Calculations with PBEsol in the unnamed code, performed for one candidate at a time, were used to find which of 10 films with (001) faces has a net spin moment per atom of 1.19 μB, within 0.07 μB.

The density of states near the Fermi level of each candidate, known from earlier calculations, is listed in the following table.

```
candidate	crystal structure	film	DOS within 0.2 eV of the Fermi level (states/eV per atom)
Co6Ru(001)	C2/m	5.5 Å	1.63
Ti2CrN3(001)	Immm	17.5 Å	0.38
FeCo2(001)	Cmcm	6.1 Å	1.16
Co3Ni2Pt(001)	I4_1/amd	21.0 Å	1.20
Fe2MoB4(001)	Immm	6.2 Å	0.58
CoCu(001)	P2/m	6.1 Å	1.02
AlCo(001)	C2/m	11.6 Å	0.86
Mn4Fe9Pd2(001)	–	13 Å, Pd at the surface	1.16
Al3Fe2(001)	I4/mmm	7.1 Å	0.80
FeCo3(001)	–	14 Å, Fe at the surface	1.16
```

Among films with (001) faces, a higher density of states near the Fermi level has mostly gone with a larger net spin moment per atom in earlier results. The search was guided by this relation.

We began with CoCu(001), whose net spin moment per atom comes out as 0.84 μB. Next, Co3Ni2Pt(001) was chosen for its higher density of states near the Fermi level of 1.20 states/eV per atom, since the previous value was too low. It yields 1.18 μB. This crystal is therefore the one sought, and the search ended after two runs.